I go through 9 crystals of space group R-3c one by one, calculating the band gap with optB88-vdW in SIESTA 5.4.2, until one is within 0.200 eV of 5.049 eV.

The mean atomic mass of each candidate, known before the search:

<table>
<tr><th>candidate</th><th>mean atomic mass (u)</th></tr>
<tr><td>CaCO3</td><td>20.0</td></tr>
<tr><td>AlF3</td><td>21.0</td></tr>
<tr><td>Rh2O3</td><td>50.8</td></tr>
<tr><td>Sr3As2</td><td>82.5</td></tr>
<tr><td>YAlO3</td><td>32.8</td></tr>
<tr><td>GaF3</td><td>31.7</td></tr>
<tr><td>InF3</td><td>43.0</td></tr>
<tr><td>LaScO3</td><td>46.4</td></tr>
<tr><td>Al2O3</td><td>20.4</td></tr>
</table>

I go by a trend from earlier results for crystals of space group R-3c: the ones with a higher mean atomic mass mostly have a smaller band gap. Run 1 is Sr3As2, giving 0.980 eV. Too low. I switch to a lower mean atomic mass, choosing LaScO3 at 46.4 u: 4.017 eV. Taking the last two results as a straight line, the target lies at a mean atomic mass near 34.1 u, so I calculate YAlO3 (32.8 u) next: 5.037 eV. This crystal meets the target of 5.049 eV, and the search is over.